The question is which pressure brings the lattice parameter a of PdTe2 (CdI2 type) to 4.0567 Å, within 0.0050 Å. Calculations with r2SCAN in VASP 6.6.1 answer it. Runs are available only at 0, 2, 4 and 8 GPa.

The search begins at 0 GPa, with a result of 4.0658 Å. The last result was too high. Given that pressure usually shortens the lattice parameters, 4 GPa is chosen next. It yields 4.0184 Å. Bracketed by 0 GPa and 4 GPa. The run at 2 GPa gives 4.0416 Å. Result: no suitable setting. The target, 4.0567 Å, is bracketed by 0 GPa and 2 GPa, which are adjacent among the available settings. Neither is within tolerance. The nearest value, 4.0658 Å, comes from 0 GPa. Interpolating linearly gives about 0.8 GPa.